### Crystals of space group P6_3mc: selection by volume per atom

To identify which of 10 crystals of space group P6_3mc had a volume per atom of 19.23 Å³ within 0.40 Å³, the candidates were calculated individually with PBEsol in the unnamed code. Values of the mean atomic mass, already known for every candidate, are given in the table below.

| candidate | mean atomic mass (u) |
|---|---|
| PbS | 119.63 |
| LiF | 12.97 |
| SiC | 20.05 |
| ZnS | 48.72 |
| BN | 12.41 |
| ScHO2 | 19.49 |
| GaN | 41.87 |
| H4NF | 6.17 |
| LiCl | 21.20 |
| SrO | 51.81 |

In earlier results for crystals of space group P6_3mc, crystals whose mean atomic mass was higher mostly also had a larger volume per atom. Candidates were chosen with this in mind.

For ScHO2, the first candidate, the calculated volume per atom was 10.26 Å³.

As the value fell short of the target, the next candidate was SrO, whose mean atomic mass was higher at 51.81 u. The result was 19.75 Å³.

A straight line through the last two results put the target at a mean atomic mass of about 50.04 u. Of the candidates left, ZnS came nearest, at 48.72 u, and it gave 19.21 Å³.

The value agreed with the target of 19.23 Å³, so this crystal was taken as the one sought.